This search sought the pressure giving MgZn2O3 (P6_3mc) a lattice parameter a of 3.2630 Å, within 0.0030 Å. All runs used PW91 with SIESTA 5.4.2. Runs were possible only at 0, 3, 6 and 12 GPa.

The first run, at 6 GPa, gave 3.2471 Å. It is known that pressure usually shortens the lattice parameters. Because the current value was too low, 3 GPa was chosen next. It gave 3.2630 Å. The result fell inside the tolerance, so no further runs were made. The search took two runs.